Question: for which pressure is the Fermi velocity of TaVN2 (P4/mmm) equal to 4.967 ×10⁵ m/s, within 0.008 ×10⁵ m/s? I settle it with calculations at the PBEsol level in VASP 6.6.1. Runs are only possible at 0, 2.5, 5 and 10 GPa.

I start at 0 GPa, which gives 4.924 ×10⁵ m/s. Starting from the extreme setting gave a value that is too low, so I move inward to 5 GPa. The result is 5.004 ×10⁵ m/s. A linear estimate from the last two runs puts the target at about 2.7 GPa. I use the nearest setting, 2.5 GPa, and obtain 4.964 ×10⁵ m/s. That is within tolerance: 2.5 GPa gives 4.964 ×10⁵ m/s. I made three runs to get here.